**Screening crystals of space group I-4m2 by minimum optical phonon frequency**

Among 13 crystals of space group I-4m2, we look for a minimum optical phonon frequency of 117.34 cm⁻¹ within 4.00 cm⁻¹, running PBEsol calculations in VASP for one candidate at a time. The table below lists the mean atomic mass of each candidate, which is already known.

\begin{tabular}{lr}
\hline
candidate & mean atomic mass (u) \\
\hline
GaIn2Bi3 & 154.38 \\
Si4GeSn & 50.61 \\
YScIn2N4 & 52.44 \\
Cd3Te2S & 104.08 \\
InB2PN2 & 32.57 \\
Be2Cd3TeS4 & 61.11 \\
Zn2CdS3 & 56.56 \\
Zn2BeSe3 & 62.78 \\
Al2InAs2P & 58.27 \\
Al5SbAs2P2 & 46.85 \\
B3Sb2As & 58.48 \\
AlB2Sb2P & 53.85 \\
Ti2SiGeO8 & 27.04 \\
\hline
\end{tabular}

The search relies on earlier results for crystals of space group I-4m2, in which a higher mean atomic mass mostly comes with a lower minimum optical phonon frequency.

The search begins with Al5SbAs2P2. Its minimum optical phonon frequency is 58.85 cm⁻¹. We are below the target and move to a lower mean atomic mass: Ti2SiGeO8, at 27.04 u, yields 120.44 cm⁻¹. This crystal meets the criterion, and the search closes.